To find the strain along [110] under uniaxial stress at which Ti2TaNbRu4 (P4/mmm) had a transverse strain of 0.76 %, within 0.08 %, a series of PET-OMAD-S calculations was run in UPET. The calculations were restricted to the settings -2, -1, +1 and +2 %, and no other values were accessible.

Starting at −1 %, the first result was 0.37 %. The result up to this point had been too low. As a crystal that is stretched in one direction usually shrinks across it, −2 % lay on the side that should correct this, and it gave 0.72 %. This met the target within the tolerance, which concluded the search.